Which of these 15 crystals that contain tantalum has a formation energy of -2.8351 eV/atom, within 0.1000 eV/atom? To find out, we calculate the formation energy candidate by candidate, with r2SCAN in the unnamed plane-wave code. Each candidate comes with a known mean atomic mass, listed here.

| candidate | mean atomic mass (u) |
|---|---|
| Ta7In (Im-3m) | 173 |
| LaTaO4 (I-4m2) | 64 |
| SrLi2Ta2Se7 (I4/mmm) | 85 |
| TaNb3 (P4/mmm) | 115 |
| ZrTi2TaN4 (C2/m) | 53 |
| Ta3Pt (Pm-3n) | 184 |
| TiTa2Si6 (C222) | 64 |
| TaAg3Pt (Cm) | 140 |
| TaNi2 (I4/mmm) | 99 |
| KNaTa2O6 (P4/mmm) | 52 |
| HfTaAl4 (F-43m) | 78 |
| HfTa2Nb2N5 (I4/mmm) | 80 |
| TaAu (P4/nmm) | 189 |
| Hf2TaN3 (P-6m2) | 97 |
| Ta3W5 (Im-3m) | 183 |

In earlier results for crystals that contain tantalum, crystals whose mean atomic mass is higher mostly have a formation energy that is higher. This gives us a reasonable order in which to try the candidates.

Our starting candidate is Ta3W5. Its formation energy turns out to be -0.0994 eV/atom. Since the value is too high, the next candidate should have a lower mean atomic mass. We take ZrTi2TaN4, with 53 u, which gives -1.6977 eV/atom. We are above the target, and a crystal with a lower mean atomic mass comes next: KNaTa2O6, at 52 u. Its result is -2.8993 eV/atom. Since this falls within the tolerance, this crystal is the answer, found after three runs.